Target: a static permittivity of 12.09 for LaCN2Cl (P2_1/m), within 0.09. The setting varied is biaxial strain in the (001) plane, and the static permittivity is calculated with PBEsol using VASP 6.6.1. Runs are available only at -3.6, -2.4, -1.2 and 0 %.

At 0 %, the starting point, the result is 13.93.
Too high at the extreme setting means every candidate left lies on one side of it. The next run uses -1.2 % and returns 13.20.
The trend is right but the step was too small, so -2.4 % was tried next, giving 12.62.
A straight line through the last two runs reaches the target at about -3.5 %. The nearest available setting is -3.6 %, which gives 12.15.
With 12.15 at -3.6 %, the target is reached in four runs.